Among 12 crystals of three elements, one with a band gap of 0.59 eV, within 0.10 eV, was sought. The band gap was calculated for one candidate at a time with ABINIT at the PBE+D3 level. Structural relaxation had been performed with PBE before the calculations reported here.

The mean atomic mass was available for every candidate in advance and is tabulated below.

| candidate | structure | mean atomic mass (u) |
|---|---|---|
| NaBeAs | half-Heusler | 35.6 |
| HgCdTe2 | P3m1 | 142.1 |
| GaAlP2 | R3m | 39.7 |
| CeTeO | half-Heusler | 94.6 |
| Al2InAs3 | Imm2 | 65.6 |
| Al2InP3 | Imm2 | 43.6 |
| CsP4F13 | I-4 | 28.0 |
| Al2InSb3 | Imm2 | 89.0 |
| ZnCdTe2 | P3m1 | 108.2 |
| MgSnP2 | P3m1 | 51.2 |
| SiGeO4 | P-3m1 | 27.5 |
| MgSnAs2 | P3m1 | 73.2 |

For crystals of three elements, it was found earlier that the band gap is mostly smaller where the mean atomic mass is higher. This trend is used in selecting candidates.

For SiGeO4, calculated first, the result was 3.68 eV. The value exceeds the target. Accordingly, ZnCdTe2, whose mean atomic mass is higher at 108.2 u, was calculated next and yielded 0.62 eV. This crystal meets the tolerance and is recorded as the result of the search, which required two runs.